Choosing among lead-doped crystals by their changes in volume per atom

Among 8 lead-doped crystals, we look for one with a change in volume per atom within 0.200 % of 3.587 %. Calculations with r2SCAN in the unnamed code are run for one candidate at a time. For each candidate the distance to the site's neighbours is already known from earlier calculations:

```
candidate    crystal structure                      defect  mean distance to neighbours (Å)
NaTiO2                     R3m  Pb-doped, cell of 28 atoms                            2.418
Zn2GaNO2                Cmc2_1  Pb-doped, cell of 36 atoms                            2.217
Li5Al4                    C2/m  Pb-doped, cell of 72 atoms                            3.010
PtSn2                 fluorite  Pb-doped, cell of 24 atoms                            2.903
Ga2In5As5P2                R3m  Pb-doped, cell of 56 atoms                            2.697
NaIn2TlC2                P-6m2  Pb-doped, cell of 24 atoms                            3.601
VO2                   P4_2/mnm  Pb-doped, cell of 24 atoms                            2.152
AlGaInSb2P              C222_1  Pb-doped, cell of 24 atoms                            2.924
```

Earlier results for lead-doped crystals show that those with a larger distance to the site's neighbours mostly have a smaller change in volume per atom. This guides the choice.

Our first choice is Pb-doped PtSn2, and its change in volume per atom is 0.795 %. The result is below the target. We therefore turn to a crystal with a smaller distance to the site's neighbours, namely Pb-doped NaTiO2 (2.418 Å), and obtain 8.572 %. A linear estimate based on the last two results points to a distance to the site's neighbours of about 2.729 Å. We take Pb-doped Ga2In5As5P2, whose distance to the site's neighbours of 2.697 Å is closest among those left, and get 0.947 %. To summarize the outcome: the wanted crystal should have a distance to the site's neighbours between 2.418 Å and 2.697 Å, judging by the results and by the rule used throughout. None of the untried candidates lies there, so the search stops without a match. For reference, the closest value is 0.947 %, found for Pb-doped Ga2In5As5P2.